## Screening crystals that contain zinc by transverse speed of sound

Looking among 12 crystals that contain zinc for a transverse speed of sound of 4.9 km/s within 0.1 km/s. Transverse speed of sound is calculated for one candidate at a time, with PBEsol in the unnamed plane-wave code.

The volume per atom of each candidate is known from earlier calculations.

| candidate | structure | volume per atom (Å³) |
|---|---|---|
| Mg2ZnHgTe4 | I-42m | 32.16 |
| Zn3TeSeS | Imm2 | 22.99 |
| TiZnCuAgS4 | I-4 | 19.61 |
| Mg3ZnO4 | Cmmm | 9.44 |
| CaZnO2 | P3m1 | 14.38 |
| ZnH4SeN2 | P2_1 | 10.98 |
| Zn2In2Se3S | P4/mmm | 20.69 |
| ZnInCuSe3 | Cm | 23.50 |
| ZnAl2Te4 | P-42m | 29.74 |
| ZnCd3Te2Se2 | P3m1 | 29.53 |
| Zn2Ge | antifluorite | 17.47 |
| ZrZnN2 | P3m1 | 12.06 |

In earlier results for crystals that contain zinc, the transverse speed of sound is mostly lower when the volume per atom is larger. This is used to pick candidates. CaZnO2 first: 2.4 km/s. That is too low, so the next candidate has a smaller volume per atom: Mg3ZnO4, with 9.44 Å³. It gives 4.9 km/s. This crystal lies within tolerance of the target, and the search is complete.